The aim is to find, among 9 crystals that contain chlorine, one with a band gap of 5.02 eV within 0.20 eV. Candidates are calculated one by one using LDA in FLEUR. The geometries used here were obtained from an earlier relaxation with PBEsol. Below, the candidates are listed together with their mean atomic mass, which is known beforehand.

```
candidate	structure	mean atomic mass (u)
LiCl	wurtzite	21.2
Na4MgCdCl8	P2/m	36.6
Cs2SnPbCl6	P4/mmm	80.4
Cs2NaScCl6	Fm-3m	54.6
Cs2InAgBr2Cl4	I4/mmm	79.0
Cs2NaLaCl6	Fm-3m	64.0
CuCl	zinc blende	49.5
RbCl	rock salt	60.5
Cs2DyCuCl6	Fm-3m	70.5
```

The choice of candidate is guided by earlier results for crystals that contain chlorine: in these, the mean atomic mass and band gap mostly move in opposite directions, so a higher mean atomic mass points to a smaller band gap. The calculation for Cs2DyCuCl6, the first candidate, yields a band gap of 0.00 eV. The last result is short of the target, so the search moves to Na4MgCdCl8, which has a lower mean atomic mass (36.6 u). It returns 3.78 eV. From the last two results, a linear estimate places the target at about 25.5 u in mean atomic mass. Among those left, LiCl is nearest, with 21.2 u, and returns 5.56 eV. After three runs, the workflow stops without finding a suitable crystal. The rule that guided the search, taken together with the values obtained, places the required mean atomic mass between 21.2 u and 36.6 u. No untried candidate lies within that interval. The nearest value came from LiCl, with 5.56 eV.